**Adjusting share of Au replaced by Co to reach a chosen volume per atom in Au (fcc)**

Question: at which share of Au replaced by Co does the volume per atom of Au (fcc) reach 17.2 Å³, within 0.3 Å³? Calculations with MACE-MPA-0 in MACE are used to find out. Calculations are limited to 0, 25, 50, 75 and 100 %.

Run 1, at 50 %, yields 14.6 Å³. Too low so far, and one run does not show which way to go. A second run at 0 % gives 18.1 Å³.

The target lies between the results at 0 % and 50 %, so 25 % is next. It gives 16.6 Å³. Result: no setting found. The target, 17.2 Å³, lies between what 0 % and 25 % give. These two are neighbours and both fall outside the tolerance. Of the two, 25 % is closer, at 16.6 Å³. A linear estimate places the target near 15 %.